Target: a density of 14.27 g/cm³ for Ta4WC5 (I4/m), within 0.02 g/cm³, to be reached by adjusting the strain along [001] under uniaxial stress. Runs use PBE in Quantum ESPRESSO 7.5. Possible settings: 0, +1.5, +3 and +4.5 % only.

First run at 0 % gives 14.54 g/cm³.

Current result too high, and stretching a crystal usually lowers its density, so the search moves to +3 %. Result: 14.27 g/cm³. Close enough to 14.27 g/cm³, and the search stops here.